Search over pressure for HfSiO4 (P-3m1). Target band gap: 5.389 eV ± 0.004 eV. Method HSE06@PBE, program GPAW 26.7.0. Structures were relaxed beforehand with PBE. We can compute at 0, 0.5, 1 and 2 GPa, and at no setting in between.

Run 1: 0 GPa, result 5.470 eV.

Run one sat at the edge of the available settings and came out too high. With one side left to search, 1 GPa is next. Result: 5.429 eV.

The last two runs put the target at about 1.98 GPa on a straight line. The closest setting, 2 GPa, gives 5.388 eV.

That meets the target of 5.389 eV within tolerance. Search closed after three runs.